For Cu2Se (Pn-3m), we search for the pressure at which the minimum direct gap equals 2.839 eV within 0.010 eV. All runs use HSE06 in the unnamed plane-wave code. We take the crystal structures from an earlier relaxation with PBEsol. Runs are possible at 0, 1.5, 3 and 4.5 GPa, and at no other setting.

The search begins at 0 GPa, which gives 2.978 eV. The run at the extreme setting returns a value above the target. This leaves settings on one side only, and the next candidate there is 1.5 GPa. It yields 2.903 eV. A linear estimate puts the target at about 2.8 GPa. The closest available setting is 3 GPa, which yields 2.834 eV. That is close enough to the target 2.839 eV, and the search ends. It takes three runs in total.